The electron affinity of LuN (rock salt) should come to 2.821 eV (tolerance 0.010 eV). The thickness of a film with (001) faces is varied, and each setting is calculated with PBE in Quantum ESPRESSO. The available settings are 7.1, 9.5, 11.9 and 14.3 Å, and no others can be run.

Beginning with 11.9 Å, the value comes out at 3.031 eV.
Too high so far, and one run does not show which way to go. A second run at 9.5 Å gives 2.929 eV.
Not yet at the target, though the trend is right. At 7.1 Å the result is 2.818 eV.
Target reached, and the search ends after three runs.